# Finding the pressure that gives In2Ge2O7 (C2/m) a desired band gap

This section seeks the pressure at which In2Ge2O7 (C2/m) attains a band gap of 2.0 eV, to within 0.1 eV, using PBEsol+D3 as implemented in GPAW 26.7.0. Structural relaxation had been performed earlier with PBEsol, and the resulting crystal structures were used as they were. Calculations are available only at 0, 5, 10 and 15 GPa, so the answer can be given only in terms of these settings.

At 10 GPa, the initial run produces 2.4 eV. This value is above the target, and to find out which way to proceed a second run is made at 15 GPa, which gives 2.5 eV. The direction of the last step was wrong, and the search accordingly moves to 0 GPa, on the other side, where the result is 2.0 eV. With this value inside the tolerance, the search is complete, having taken three runs in total.